Searching crystals of space group Cmmm for a crystal with a target bulk modulus

I wanted to find which of 12 crystals of space group Cmmm has a bulk modulus of 171.33 GPa, within 8.00 GPa, calculating the bulk modulus for one candidate at a time with PET-MAD-S 1.6 in UPET 0.3.1.

From earlier calculations I already have the volume per atom for every candidate, as shown in the following table.

\begin{tabular}{lr}
\hline
candidate & volume per atom (Å³) \\
\hline
LaWB4 & 11.4 \\
RbNa3F4 & 14.9 \\
CrW2O9 & 14.2 \\
Cs4Br3Cl & 39.1 \\
SnSiO4 & 9.9 \\
V5Si & 13.2 \\
CsPbCl2F & 31.2 \\
AgAsF4 & 15.9 \\
W3MoSi8 & 13.3 \\
W2MoS8O & 25.9 \\
Zr2TiNbN4 & 11.2 \\
K2YTe2F & 31.2 \\
\hline
\end{tabular}

For crystals of space group Cmmm, earlier results show that a larger volume per atom mostly goes with a lower bulk modulus, and I choose the next candidate on that basis.

1. My first calculation was for SnSiO4. It gave 253.44 GPa.
2. Since the value exceeds the target, I took AgAsF4, whose volume per atom is larger at 15.9 Å³. The result was 57.84 GPa.
3. A straight line through the last two results puts the target at a volume per atom of about 12.4 Å³. Of the remaining candidates, V5Si comes nearest (13.2 Å³), and it gave 175.18 GPa.

With this result inside the tolerance, I have found the crystal, after three runs.